**Screening crystals that contain palladium for a target density**

Which of 12 crystals that contain palladium has a density of 4.58 g/cm³ within 0.20 g/cm³ is determined by PBEsol calculations in Quantum ESPRESSO, one candidate at a time. The mean atomic mass of each candidate is already known:

| candidate | structure | mean atomic mass (u) |
|---|---|---|
| MgAgPdSn | F-43m | 89 |
| Ti2CoPd | Pmma | 65 |
| Mg2ZnPd | P4/mmm | 55 |
| Ca4PdSe6 | R-3c | 67 |
| ZrTiPd2Sn2 | P-4m2 | 98 |
| MnNi9PdPt | P4mm | 74 |
| CaHfPd10 | P6/mmm | 107 |
| Al2CdHg3Pd2 | Pm | 123 |
| Sc2PdSO3 | P-6m2 | 39 |
| Cu2PdSn | Heusler | 88 |
| ZrPd | CsCl type | 99 |
| Cu2Au3Pd2Si3 | P2/m | 102 |

Among crystals that contain palladium, a higher mean atomic mass has mostly gone with a higher density in earlier results. The search uses this as a guide.

The first candidate is CaHfPd10, with a density of 10.45 g/cm³.

Too high, so we move to a lower mean atomic mass: Mg2ZnPd, with 55 u, gives 5.68 g/cm³.

A straight line through the last two results puts the target at a mean atomic mass of about 43 u. Of those left, Sc2PdSO3 comes nearest (39 u) and gives 4.58 g/cm³.

This crystal satisfies the target within tolerance and is the one sought.